Target: a density of 6.065 g/cm³ ± 0.020 g/cm³ for Sr2HfTiO6 (P4/mmm), by adjusting the biaxial strain in the (110) plane. Calculations: PET-OMAD-S, UPET. Runs are only possible at the settings 0, +1.5, +3 and +4.5 %.

The first run, at +3 %, gives 6.191 g/cm³.

Stretching a crystal usually lowers its density. With the value so far too high, the search continues at +4.5 %, which yields 6.052 g/cm³.

That is close enough to the target of 6.065 g/cm³, and no further runs are needed.